We have 10 crystals that contain tellurium and want the one whose maximum zone-centre phonon frequency without LO shift is 216 cm⁻¹, give or take 20 cm⁻¹. Using SevenNet-l3i5 in SevenNet, we compute the maximum zone-centre phonon frequency without LO shift candidate by candidate. We start from the known mean atomic mass of each candidate:

```json
[
  {"candidate": "Mg5TeS4 (I4/m)", "mean atomic mass (u)": 37.7},
  {"candidate": "MoTeO6 (P4mm)", "mean atomic mass (u)": 39.9},
  {"candidate": "CaPb2TeO6 (Fm-3m)", "mean atomic mass (u)": 67.8},
  {"candidate": "Ni2TeS (P-6m2)", "mean atomic mass (u)": 69.3},
  {"candidate": "TiPbTeO2 (P4/mmm)", "mean atomic mass (u)": 82.9},
  {"candidate": "MgHg4Te4Se (I-4)", "mean atomic mass (u)": 141.6},
  {"candidate": "Na4MnTe2Cl2 (I4/mmm)", "mean atomic mass (u)": 52.6},
  {"candidate": "TaTeF2 (P4/mmm)", "mean atomic mass (u)": 86.6},
  {"candidate": "MnCdTeSe (Cm)", "mean atomic mass (u)": 93.5},
  {"candidate": "MgCdTe2 (P-4m2)", "mean atomic mass (u)": 98.0}
]
```

The choice is guided by earlier results for crystals that contain tellurium, in which those with a higher mean atomic mass mostly have a lower maximum zone-centre phonon frequency without LO shift.

1. Our first calculation, for Na4MnTe2Cl2, gives 256 cm⁻¹.
2. The value is too high. Going to a higher mean atomic mass, the next candidate is CaPb2TeO6 at 67.8 u, giving 738 cm⁻¹.
3. For CaPb2TeO6, the value went the wrong way despite the rule of thumb. Clearly the mean atomic mass does not decide everything, and the search continues. Since the result is above the target, we pick MgHg4Te4Se, with a higher mean atomic mass of 141.6 u. Result: 230 cm⁻¹.

That matches 216 cm⁻¹ within the tolerance, so this crystal is our answer.